The biaxial strain in the (010) plane at which the band gap of Y2SiGeO7 (Cm) reaches 4.312 eV, within 0.009 eV, is sought. It is determined by calculations with PBE in GPAW. No settings other than -1.5, -0.75, 0, +0.75 and +1.5 % are available for runs.

The search is begun at 0 %, where 4.444 eV is found.

This is too high. Since one run does not show which direction to take, a second run is made at −0.75 %, giving 4.473 eV.

Since the last step increased the distance to the target, the search is turned to +1.5 %, where 4.315 eV is obtained.

The target of 4.312 eV is thus reached within the tolerance, and the search ends here.

The runs described above are listed below in the order in which they were carried out.

\begin{tabular}{lr}
\hline
strain (\%) & band gap (eV) \\
\hline
0 & 4.444 \\
-0.75 & 4.473 \\
1.5 & 4.315 \\
\hline
\end{tabular}